This entry searches for the strain along the line at right angles to a shortest lattice vector under uniaxial stress at which the minimum direct gap of Sb2S2O (single layer) is 2.426 eV, allowing 0.010 eV. LAK calculations in VASP supply the values. The crystal structures had been relaxed with r2SCAN before these calculations. For reference, the settings that can be run are 0, +1.2, +2.4 and +4.8 %. Values in between cannot be computed directly.

I start at 0 %, which gives 2.360 eV. Only one direction is open now. The first run used the setting at the edge of the range and fell short, so the next run uses +1.2 %. Its result is 2.409 eV.

The last step went the right way but not far enough, so the next run is at +2.4 %. It gives 2.457 eV. The available settings do not allow a result within the tolerance of the target. The two neighbours +1.2 % and +2.4 % bracket the target of 2.426 eV, but both miss it. The better of them is +1.2 %, with 2.409 eV. Drawing a straight line between their results, the target is reached at about +1.6 %.